Finding the biaxial strain in the (001) plane that gives ThPd2Si2 (I4/mmm) a target density

This search asks which biaxial strain in the (001) plane gives ThPd2Si2 (I4/mmm) a density of 9.33 g/cm³, within 0.01 g/cm³. The calculations are done with r2SCAN in the unnamed code. Runs can be done at 0, +0.8, +1.6 and +2.4 %, but not at any setting in between or beyond.

A first calculation at +2.4 % yields 9.12 g/cm³.

So far the value is too low. Since stretching a crystal usually lowers its density, the next setting to try is +1.6 %, which gives 9.19 g/cm³.

A straight line through the last two runs reaches the target at about 0.00 %. The nearest available setting is 0 %, which gives 9.33 g/cm³.

That falls close enough to 9.33 g/cm³, and the search is done.